**Determination of the share of Cd replaced by Hg that yields a prescribed lattice parameter a in ZnCdSe2 (R3m)**

For ZnCdSe2 (R3m), the share of Cd replaced by Hg giving a lattice parameter a of 4.2219 Å within 0.0006 Å is searched for, using MACE-MPA-0 as implemented in MACE 0.3.16. The settings considered here are restricted to 0, 25, 50, 75 and 100 %.

An initial run is made at 75 % and results in 4.2293 Å. As the value lies above the target and one run alone does not indicate the trend, 100 % is tried next, giving 4.2329 Å. A straight line through the last two runs reaches the target at about 24 %. The nearest available setting, 25 %, gives 4.2237 Å. A linear estimate from the last two runs places the target near 10 %. The closest setting available is 0 %, and it yields 4.2219 Å. With this value, the target of 4.2219 Å is met within the tolerance, so the search was ended after four runs.

In the table below, the runs are reproduced in the order in which they were made.

| share replaced (%) | a (Å) |
|---|---|
| 75 | 4.2293 |
| 100 | 4.2329 |
| 25 | 4.2237 |
| 0 | 4.2219 |